For CsLaCl4 (R-3m), the density depends on the pressure. The aim is a density of 3.82 g/cm³, within 0.03 g/cm³. We calculate it with PBE in GPAW 26.7.0. The choice of setting is limited. A run can be made at 0, 1.5, 3, 4.5 and 6 GPa only.

The first setting is 0 GPa. It gives 3.31 g/cm³. So far the result is too low. It is known that pressure raises the density. The search therefore moves to 1.5 GPa. The value there is 3.52 g/cm³. The last two runs define a straight line. It meets the target at roughly 3.6 GPa. The closest setting available is 3 GPa, with a result of 3.69 g/cm³. A straight line through the two latest results suggests about 4.1 GPa. Since 4.5 GPa is the nearest setting, we run there. It gives 3.83 g/cm³. This meets the target. At 4.5 GPa, the value is 3.83 g/cm³, close enough to 3.82 g/cm³. The search took four runs.

The runs described so far are gathered in the table below, in their original order.

```
pressure (GPa)  density (g/cm³)
0                          3.31
1.5                        3.52
3                          3.69
4.5                        3.83
```